Using GPAW with PBE+D3(BJ), we calculate the effective hole mass of 10 crystals that contain gallium one at a time, until one reaches 0.5 mₑ within 0.1 mₑ. Below, each candidate is listed with its band gap from earlier calculations.

```
candidate       structure  band gap (eV)
AlGa2InS4            P3m1           1.05
Al2Ga9InSe3S9        P31m           1.44
GaInTeSe              R3m           0.39
Ga4In2Se3S3            Cm           0.85
AlGa2In5Te3Se5         Pm           0.31
Ga8Te2Se5S           P3m1           0.39
AlGaSe3            Pmn2_1           0.57
Al2Ga2AsP3             Pm           1.30
Ga4TeSe3               Cm           0.56
GaIn3Te2S2           P3m1           0.40
```

Among crystals that contain gallium, a larger band gap has mostly gone with a larger effective hole mass in earlier results, and the search uses this as a guide. First up is Ga4In2Se3S3: 0.3 mₑ. Too low. Moving to a larger band gap, we try Al2Ga2AsP3 (1.30 eV) and get 0.2 mₑ. The rule of thumb fails for Al2Ga2AsP3, whose result moved away from the target. Band gap is not everything, so we keep going. With the result too low, we turn to Al2Ga9InSe3S9, which has a larger band gap (1.44 eV). Result: 0.4 mₑ. This crystal is the one sought, so the search ends after three runs.